## Search over share of Te replaced by S for a chosen maximum zone-centre vibration frequency of ZnTe (zinc blende)

The task is to find the share of Te replaced by S at which the maximum zone-centre vibration frequency of ZnTe (zinc blende) reaches 168.93 cm⁻¹, within 7.00 cm⁻¹. Calculations with PBE in the unnamed code answer this. Calculations are available only at 0, 25, 50, 75 and 100 %.

At 25 %, the first run gives 239.69 cm⁻¹.

This value is too high. One run does not show which way to go. A second run is therefore made at 0 %. It gives 172.71 cm⁻¹. This value is close enough to the target. The search is complete.